### Screening crystals that contain arsenic by minimum direct gap

We searched 11 crystals that contain arsenic for one with a minimum direct gap of 0.6 eV, within 0.1 eV, computing the minimum direct gap of each candidate in turn with PBEsol in VASP. The candidates and their known mean atomic mass are as follows.

| candidate | structure | mean atomic mass (u) |
|---|---|---|
| Al3AsP2 | I-4m2 | 36.3 |
| Al3CuAs2S2 | P-4m2 | 44.8 |
| KCdAs | P4/nmm | 75.5 |
| Al3GaSb2As2 | Amm2 | 68.0 |
| Ga6AsN5 | P31m | 46.9 |
| KAs4ClO6 | P6/mmm | 39.2 |
| Ga2AsP | F-43m | 61.3 |
| Ga3In2As3P2 | Imm2 | 72.6 |
| Al5In3As8 | P3m1 | 67.4 |
| Cs3As5O9 | P31m | 54.0 |
| GaAl3As4 | P-4m2 | 56.3 |

Earlier results for crystals that contain arsenic show that those with a higher mean atomic mass mostly have a smaller minimum direct gap, which guides the choice among these candidates.

We started with Al3GaSb2As2, which gives 0.4 eV. The value is below the target, and the next candidate therefore has a lower mean atomic mass. For Al5In3As8, with 67.4 u, the result is 0.6 eV. The result falls within the tolerance, so this is the crystal the search was looking for.